Search over 10 films with (11-20) faces for a surface energy of 1.82 J/m² within 0.03 J/m². Method: EAM in LAMMPS 22 Jul 2025, one candidate per run.

Mean nearest-neighbour distance for each candidate, from earlier calculations:

| candidate | crystal structure | film | mean nearest-neighbour distance (Å) |
|---|---|---|---|
| FeMo2(11-20) | CdI2 type | 8.7 Å | 2.60 |
| Al7Ni(11-20) | P-6m2 | 5.7 Å | 2.65 |
| Cu(11-20) | hcp | 7.7 Å | 2.52 |
| NiPd(11-20) | WC type | 6.6 Å | 2.54 |
| Al5Ni2(11-20) | R-3m | 7.0 Å | 2.51 |
| Co2NiPd(11-20) | R-3m | 5.1 Å | 2.47 |
| Ag6Au(11-20) | R-3 | 11.4 Å | 2.80 |
| Al3Cu(11-20) | R-3m | 7.1 Å | 2.59 |
| CoAg(11-20) | R-3m | 5.3 Å | 2.54 |
| AgW2(11-20) | CdI2 type | 11.6 Å | 2.74 |

In earlier results for films with (11-20) faces, mean nearest-neighbour distances and surface energies mostly move in opposite directions, a larger mean nearest-neighbour distance going with a lower surface energy. This guides the choice. Al3Cu(11-20) comes first and yields 1.18 J/m². Below the target, so a smaller mean nearest-neighbour distance is needed: Co2NiPd(11-20), at 2.47 Å, gives 1.95 J/m². Linear estimate from the last two results: mean nearest-neighbour distance about 2.49 Å. Closest remaining: Al5Ni2(11-20) at 2.51 Å, result 1.35 J/m². The search closes without a find. Between 2.47 Å and 2.51 Å, where the results and the guiding rule put the mean nearest-neighbour distance of the wanted crystal, there is no untried candidate. Of all results, the one for Co2NiPd(11-20) came closest, at 1.95 J/m².